The task is to find, among 9 crystals that contain indium, a crystal with an effective electron mass of 0.123 mₑ within 0.010 mₑ. We use PBEsol in VASP and treat the candidates one by one.

The starting point is the minimum direct gap of each candidate, which earlier calculations supply as follows.

<table>
<tr><th>candidate</th><th>structure</th><th>minimum direct gap (eV)</th></tr>
<tr><td>RbCaInP2</td><td>P-4m2</td><td>0.949</td></tr>
<tr><td>Al2InSb2As</td><td>Cm</td><td>0.527</td></tr>
<tr><td>AlGa2In3P6</td><td>Cm</td><td>0.944</td></tr>
<tr><td>LiInPI</td><td>R3m</td><td>1.005</td></tr>
<tr><td>Y2Sc2GaInN6</td><td>C2</td><td>1.435</td></tr>
<tr><td>Ga2InB2N5</td><td>I-4m2</td><td>1.634</td></tr>
<tr><td>CaInAsO</td><td>P6_3mc</td><td>0.752</td></tr>
<tr><td>LiInS2</td><td>R3m</td><td>1.923</td></tr>
<tr><td>Ga3InN4</td><td>Amm2</td><td>0.776</td></tr>
</table>

Among crystals that contain indium, a larger minimum direct gap mostly goes with a larger effective electron mass, as earlier results show. The search uses this relation to choose its candidates.

We take Al2InSb2As first and obtain an effective electron mass of 0.059 mₑ. The value lies below the target. We therefore choose CaInAsO, with a larger minimum direct gap of 0.752 eV, and obtain 0.125 mₑ. Here the result agrees with the target of 0.123 mₑ, which identifies this crystal as the one sought.